I want to find the share of Ti replaced by Hf at which TiS (WC type) has a density of 8.8 g/cm³, to within 0.3 g/cm³. The runs use r2SCAN in VASP. Runs are possible only at the following settings: 0, 12.5, 50, 75 and 100 %.

First run: at 50 %, the value is 7.5 g/cm³. This is below the target. To see how the value responds, I run at 100 % as well and get 10.3 g/cm³. Linearly, the last two runs point to about 73 %. The run at 75 %, as close as the settings allow, gives 8.9 g/cm³. That is close enough to the target of 8.8 g/cm³, and the search stops after three runs.